We sought to identify which of 12 crystals of space group F-43m has a maximum zone-centre phonon frequency without LO shift of 88.6 cm⁻¹, to within 20.0 cm⁻¹, by calculating the maximum zone-centre phonon frequency without LO shift of one candidate at a time with PET-OMat-S in UPET.

The table below gives the volume per atom of every candidate as known from previous calculations.

```
candidate	volume per atom (Å³)
GdMgFe4	15.03
MnZnBe4	9.57
AlCoAgIr	14.24
Ag2AuBi	21.22
KEuHfMoO6	13.45
Mg2AgGe	19.49
KEuHfNbO6	13.74
LaLuCrGa6	19.28
TaGePbBiO6	15.53
ScZrIr4	16.97
GdMgCo4	14.45
HfCo4Mo	12.73
```

Earlier data for crystals of space group F-43m suggest that the volume per atom and the maximum zone-centre phonon frequency without LO shift vary in opposite directions: where the volume per atom is larger, the maximum zone-centre phonon frequency without LO shift is mostly lower. The choice of candidates followed this pattern. Mg2AgGe was calculated first, with a maximum zone-centre phonon frequency without LO shift of 232.8 cm⁻¹. Since the value was too high, Ag2AuBi was calculated next, its volume per atom of 21.22 Å³ being larger. The result was 85.2 cm⁻¹. As the value lies within the tolerance, this is the crystal sought, found after two runs.